## Picking a crystal by its effective hole mass from crystals of space group P-31m

We search 9 crystals of space group P-31m for one with an effective hole mass of 3.199 mₑ, allowing 0.020 mₑ either way. Each candidate is calculated on its own, with rev-vdW-DF2 in VASP. From earlier calculations we already know the band gap of each candidate. Here they are:

| candidate | band gap (eV) |
|---|---|
| ZrPt2S6 | 0.912 |
| AlGeTe3 | 0.865 |
| CaSb2O6 | 2.663 |
| TiPt2S6 | 0.603 |
| AlSnTe3 | 0.324 |
| ZrSnCl6 | 2.353 |
| ScSiTe3 | 0.466 |
| Zr2HfS6 | 0.780 |
| ZrGeCl6 | 2.428 |

To choose well, we use what earlier results show for crystals of space group P-31m, namely that a larger band gap mostly comes with a larger effective hole mass. We begin with AlGeTe3, and the result is 0.309 mₑ. We are below the target, which points to a larger band gap. The next candidate is CaSb2O6, with a band gap of 2.663 eV, and it gives 3.206 mₑ. This is the one we were after, with the target of 3.199 mₑ met, and the search ends after two runs.